### A search over pressure for a target minimum direct gap in Na2La2SbCl5 (I4/mmm)

At which pressure does Na2La2SbCl5 (I4/mmm) reach a minimum direct gap of 0.78 eV, within 0.02 eV? We determine this by TASK calculations with VASP. All structures come from a preceding relaxation carried out with r2SCAN+D3(BJ). No settings other than 0, 0.5, 1 and 2 GPa can be used for a run.

The first run, at 0 GPa, gives 0.88 eV.

The first run used a setting at one end of the available range, and its result came out too high. Only settings on one side are left to try, so the next run uses 1 GPa. It gives 0.71 eV.

The last two runs, joined by a straight line, point to roughly 0.59 GPa. At 0.5 GPa, the nearest setting available, the result is 0.79 eV.

This lies within the tolerance around the target of 0.78 eV, so the search ends after three runs.

The following table summarises the runs in the sequence in which they were performed.

```
pressure (GPa)  minimum direct gap (eV)
0                                  0.88
1                                  0.71
0.5                                0.79
```